**Which of the indium vacancies has the wanted defect formation energy**

The task: among 10 indium vacancies, find one with a defect formation energy of 7.1 eV, within 0.1 eV. Each candidate is calculated in turn with PBE+D3(BJ) in VASP 6.6.1. From earlier calculations, we already have the maximum shift of a host atom for each candidate:

| candidate | crystal structure | defect | max. shift of a host atom (Å) |
|---|---|---|---|
| LiInO2 | P4/nmm | In vacancy, +1.5% biaxial strain in the (001) plane, cell of 31 atoms | 0.288 |
| GaIn3Te2Se2 | P3m1 | In vacancy (site 1 of 3), cell of 31 atoms | 1.355 |
| GaIn3Se2S2 | R3m | In vacancy (next to 1 Ga and 3 S), cell of 31 atoms | 1.183 |
| In2SeS | Cm | In vacancy (site 1 of 6), cell of 35 atoms | 1.513 |
| In4TeSeS2 | P3m1 | In vacancy (site 1 of 4), cell of 31 atoms | 2.609 |
| GaIn3Se3S | P3m1 | In vacancy (next to 1 In and 3 Se), cell of 31 atoms | 1.244 |
| GaIn3Te4 | P3m1 | In vacancy (site 1 of 3), cell of 31 atoms | 1.524 |
| GaIn3Se4 | P3m1 | In vacancy (site 3 of 3), cell of 31 atoms | 1.337 |
| InS | P-6m2 | In vacancy (site 1 of 2), +3% biaxial strain in the (0001) plane, cell of 31 atoms | 0.829 |
| GaInS2 | R3m | In vacancy, cell of 27 atoms | 1.500 |

For indium vacancies, earlier results help. When the maximum shift of a host atom is larger, the defect formation energy is mostly lower. The choice follows this trend. The search begins with the In vacancy in In4TeSeS2. It gives 1.3 eV. Too low. We move to a smaller maximum shift of a host atom and pick the In vacancy in LiInO2 (0.288 Å). The result is 7.0 eV. The result matches 7.1 eV within the tolerance. The search among the crystals stops here.